The aim is to find the biaxial strain in the (111) plane that gives Sn (diamond) a density of 5.57 g/cm³, to within 0.01 g/cm³. We run calculations with GFN1-xTB in tblite to find it. Only the following settings are possible for the runs: -1.2, 0, +1.2 and +2.4 %.

The first run is at 0 %. It gives 5.72 g/cm³. It is known that stretching a crystal usually lowers its density. The current value is too high, so the next setting was +2.4 %. This run gave 5.57 g/cm³. This is within the tolerance of the target, so the search ends.